Finding a crystal with a target minimum direct gap among crystals that contain caesium

Among 12 crystals that contain caesium, we look for a minimum direct gap of 9.9 eV within 0.3 eV, calculating one candidate after another with G0W0@PBE in VASP 6.6.1. The crystal structures had been relaxed with LDA before these calculations.

The following table gives the known mean atomic mass for all candidates.

```
candidate  structure  mean atomic mass (u)
Cs2TeCl6       Fm-3m                    67
CsPbIBr2      P4/mmm                   125
CsGaF4         I-4m2                    46
Cs2SnCl6       Fm-3m                    66
CsICl2          R-3m                    83
Cs2PdC2        P-3m1                    79
CsLiO       P6_3/mmc                    52
Cs4BrCl3        Pmmm                    90
CsBr2F        P4/mmm                    78
Cs2YAgF6       Fm-3m                    58
Cs2TlBiF6      Fm-3m                    79
Cs2NaYF6       Fm-3m                    49
```

In earlier results for crystals that contain caesium, the mean atomic mass and the minimum direct gap mostly moved in opposite directions, with a higher mean atomic mass matching a smaller minimum direct gap. This informs which candidate comes next.

First, Cs2TlBiF6: the result is 4.1 eV. To raise the value, the next candidate has a lower mean atomic mass. This is CsGaF4 at 46 u, giving 9.8 eV. With this, the crystal that was looked for is found.